Here we search for a mean nearest-neighbour distance of 2.41 Å, within 0.02 Å, among 14 crystals of space group P-3m1. Candidates are calculated one at a time with PBEsol in GPAW. Each candidate comes with a known mean atomic mass, shown in this table.

```
candidate	mean atomic mass (u)
Al2InPt	91.0
Sc3C2Cl	32.4
Cd3Se2S	87.9
KAgI2	100.2
Cs2PtF6	63.9
Ni6Cu2AuSn3	86.0
Cu2AuSn3	113.4
ScTaP2	72.0
Rh3Si2	73.0
LaIn2BiO6	67.4
K2PtF6	43.0
Cu2Pt3	142.5
Hf3Ti3Al6C10	43.7
InAuPd2	131.2
```

To choose the next candidate, we use a trend seen in earlier results for crystals of space group P-3m1: those with a higher mean atomic mass mostly have a larger mean nearest-neighbour distance.

Starting with InAuPd2, we get a mean nearest-neighbour distance of 2.74 Å.

Since we are above the target, we move to a lower mean atomic mass and try Al2InPt, with a mean atomic mass of 91.0 u. This gives 2.57 Å.

From a linear estimate based on the last two runs, the target should lie at a mean atomic mass near 53.2 u. The closest candidate left is Hf3Ti3Al6C10, with 43.7 u. Its result is 2.09 Å.

Drawing a straight line through the last two points, we expect the target at a mean atomic mass of about 75.2 u. We pick Rh3Si2, whose mean atomic mass of 73.0 u is nearest, and get 2.40 Å.

That meets the target of 2.41 Å within the tolerance, so this is the crystal we wanted.